For GaAlSb2 (Cm), the share of Sb replaced by As is sought at which the mean nearest-neighbour distance equals 2.525 Å within a tolerance of 0.010 Å. The mean nearest-neighbour distance is calculated with PET-OMAD-S using UPET 0.3.1. Calculations are available only at 0, 25, 50, 75 and 100 %.

At 0 %, the starting point, the calculation gives 2.650 Å. A value that is too high at the very edge of the range leaves only one direction open. Accordingly, 25 % is tried next, with a result of 2.557 Å. The change was in the right direction, though insufficient. Continuing further, a run at 50 % gives 2.524 Å. The value is thus close enough to the target of 2.525 Å, and the search concludes.